Problem: at which strain along [010] under uniaxial stress does the transverse strain of TaNb2Al7Co2 (Cm) reach 0.156 %, within 0.030 %? Calculations with PET-OMat-S in UPET answer this. Results can be obtained for -1.5, -0.75, +0.75 and +1.5 %, and for no other settings.

A first calculation at +0.75 % yields −0.135 %. Known from physics: a crystal that is stretched in one direction usually shrinks across it. With the current value too low, the search moves to −1.5 % and obtains 0.274 %. A straight line through the last two runs reaches the target at about −0.85 %. The nearest available setting is −0.75 %, which gives 0.139 %. Here the result meets the target of 0.156 % within the tolerance, and the search is finished.